The question was at which biaxial strain in the (100) plane the band gap of BaTiO3 (Amm2) comes to 2.09 eV, within 0.03 eV. We answered it with PBE calculations in VASP. Only the settings -2.4, -1.2, 0, +1.2 and +2.4 % can be computed.

The first run, at 0 %, gave 2.34 eV. The value was too high, but one run cannot show the direction. We therefore ran a second calculation at +1.2 % and obtained 2.47 eV. Drawing a straight line through the last two results gives about -2.3 % for the target. The closest setting available, -2.4 %, gave 2.08 eV. The run at -2.4 % gave 2.08 eV, which meets the target of 2.09 eV. The search took three runs.